This search looks for the pressure at which the change in volume per atom of Pd (fcc) comes to -1.8 %, within 0.1 %. Each run uses PBEsol in the unnamed plane-wave code. Only the values 2, 4, 6 and 8 GPa can be sampled in the calculations.

The starting point is 2 GPa. It gives -0.9 %.
Run one used the outermost setting, and the value came out too high. The remaining settings are all on one side. The search moved to 4 GPa. This run gave -1.8 %.
This result lies close enough to the target of -1.8 %. The search stops after two runs.